How the pressure can be chosen to give Te (P3_121) a set volume per atom

Using PBEsol in the unnamed plane-wave code, we search for the pressure at which the volume per atom of Te (P3_121) equals 26.2 Å³ to within 0.7 Å³. We should keep in mind that runs are possible only at -2, 0, 0.9, 2.1, 4.5, 9, 15, 22.5 and 30 GPa.

We begin at 0 GPa, where the calculation yields 32.0 Å³. To correct a value that is too high, we use the fact that pressure lowers the volume per atom. It points to 4.5 GPa as the next setting, for which we find 29.0 Å³. A straight line through the last two runs reaches the target at about 8.70 GPa. The nearest available setting is 9 GPa, which gives 26.4 Å³. With 26.4 Å³ at 9 GPa, the target of 26.2 Å³ is reached, and the search ends after three runs.